This protocol describes a search through 14 crystals of space group I4/mmm for a volume per atom of 24.7 Å³, within 0.5 Å³. The candidates are calculated one by one with VASP 6.6.1 at the PBEsol+D4 level. The table below lists the mean atomic mass of each candidate, which is already known.

```
candidate,mean atomic mass (u)
MoSi2,50.71
TiAl3,32.20
HgTe,164.09
Ba2Os,154.96
Sb,121.76
Cu,63.55
WSi2,80.00
Cd3Se,104.05
Al2Cu,39.17
Ga,69.72
Mg3Te,50.13
CuSn3,104.92
In,114.82
Sn,118.71
```

Earlier results for crystals of space group I4/mmm show that those with a higher mean atomic mass mostly have a larger volume per atom. This guides the choice of the next candidate.

The first calculation, for Mg3Te, gives 22.8 Å³.

Too low. The next candidate should have a higher mean atomic mass, so we take Cu, whose mean atomic mass is 63.55 u. Result: 10.9 Å³.

The result for Cu moved away from the target, against the rule of thumb. So the mean atomic mass is not all that counts. We continue the search. Since we are below the target, we move to a higher mean atomic mass. HgTe, at 164.09 u, gives 26.4 Å³.

The last two results, on a straight line, point to a mean atomic mass of roughly 153.06 u. Among those left, Ba2Os is closest (154.96 u). Result: 31.0 Å³.

Ba2Os does not follow the rule of thumb: its result lies further from the target. This shows that the mean atomic mass is not all that matters. The search continues. We are above the target and go to a lower mean atomic mass: the calculation for In, with a mean atomic mass of 114.82 u, yields 24.8 Å³.

This is within tolerance: In, with 24.8 Å³ (target 24.7 Å³, five runs in total).